To find where the minimum optical phonon frequency of TiSi (Cmmm) comes to 128.24 cm⁻¹, within 0.40 cm⁻¹, we vary the biaxial strain in the (001) plane and calculate each setting with PBE in VASP. We can compute the crystal only at -1, 0, +1 and +2 %.

At 0 %, the calculation returns 132.02 cm⁻¹. That is too high, and one run does not show which way to go, so we try +2 %. It gives 125.80 cm⁻¹.

A linear estimate places the target around +1.2 %. We take the nearest setting, +1 %, and obtain 128.00 cm⁻¹. That meets the target of 128.24 cm⁻¹ within the tolerance, so no further runs are needed.